Our aim is a density of 6.01 g/cm³ for Zn2GeSnO6 (C2/m), within 0.01 g/cm³, by choosing the strain along [001] under uniaxial stress. We find the right setting through PBEsol calculations done with VASP. The settings open to us are limited to -2, -1, 0, +1 and +2 %, so only these can be considered.

We begin at 0 %, which gives 6.05 g/cm³. The result is too high. Physics helps with the next choice here: stretching a crystal usually lowers its density. Following this, we move to +1 %, which gives 6.01 g/cm³. Since this falls within the tolerance, the search ends after two runs.